Goal: a mean nearest-neighbour distance of 2.3009 Å (within 0.0004 Å) for Co2NiSi6 (P-3m1), to be reached by adjusting the shear strain between [1-100] and [11-20]. All runs used PET-OMat-S in UPET. Settings available for the runs: 0, +1.8, +3.6 and +5.4 %. Nothing in between could be run.

First run at +5.4 %: 2.2966 Å. The result of the first run, made at an end of the range of settings, was too low. That left only the settings on one side. +1.8 % was tried next and gave 2.3031 Å. Fitting a straight line to the last two runs gave about +3.0 %. The closest setting on hand, +3.6 %, was run next and gave 2.3007 Å. The result lay within the tolerance, so the search stopped there.